## AlCuAgPt (Pmmm): in-plane stress as a function of biaxial strain in the (001) plane

The question is at which biaxial strain in the (001) plane the in-plane stress of AlCuAgPt (Pmmm) reaches 1.61 GPa, within 0.40 GPa. Calculations with LDA in SIESTA answer it. Each run must use one of the settings -1.6, -0.8, +0.8 and +1.6 %.

A first calculation at −0.8 % yields −2.11 GPa.

The result up to now is too low. The relevant fact is that more stretching needs more tensile stress. This points toward +1.6 %. At +1.6 % the value is 3.41 GPa.

By a linear estimate, the target lies near +0.82 %. The next run uses +0.8 %, which is nearest. It gives 1.87 GPa.

The tolerance is met. The search is complete after three runs.